At which pressure does the maximum zone-centre phonon frequency without LO shift of Ga2TeSe (P-6m2) come to 311.9 cm⁻¹, within 1.0 cm⁻¹? This is determined by calculations with PBE+D3(BJ) in the unnamed code. The search is confined to 0, 1, 2, 3 and 4 GPa, since runs are possible at these settings only.

Starting at 0 GPa, the result is 291.8 cm⁻¹. Setting 1 GPa was chosen next. The first run, at the end of the available range, had given a value below the target, which leaves only settings on one side. The run with 1 GPa gives 297.2 cm⁻¹. The last two runs, joined by a straight line, point to roughly 3.7 GPa. Run at 4 GPa: 311.9 cm⁻¹. This is within tolerance of the target, and the search ends.